Computational screening of crystals that contain niobium by volume per atom

One at a time, 14 crystals that contain niobium are calculated with PET-MAD-S 1.6 in UPET 0.3.1 until one gives a volume per atom of 16.96 Å³ within 0.30 Å³.

Each candidate's mean atomic mass, available beforehand, is tabulated below.

```
candidate   structure  mean atomic mass (u)
YNbO4            C2/c                  41.0
TaNbP2           P3m1                  84.0
NbMn             R-3m                  73.9
NbMo2N3        P6_322                  54.5
TaNb4N5          I4/m                  62.3
Ti2TaNbRu4     P4/mmm                  96.7
TaNbW2           C2/m                 160.4
Zr2NbO6          Immm                  41.3
YNbC2            R-3m                  51.5
ZrTaNbN3         Imm2                  67.9
NbVN2           P-6m2                  43.0
Nb3Cu            Cmmm                  85.6
Nb3Al           Pm-3n                  76.4
LaNbAlPbO6      F-43m                  56.2
```

For crystals that contain niobium, earlier results show that a higher mean atomic mass mostly goes with a larger volume per atom. This trend guides the choice of the next candidate.

The first candidate, NbMn, gives a volume per atom of 14.79 Å³. Next is Ti2TaNbRu4, whose mean atomic mass of 96.7 u is higher. Its result is 15.30 Å³. Since the value is too low, TaNbW2 is tried next, having a higher mean atomic mass of 160.4 u. It yields 16.93 Å³. This crystal is the one sought, and the search ends after three runs.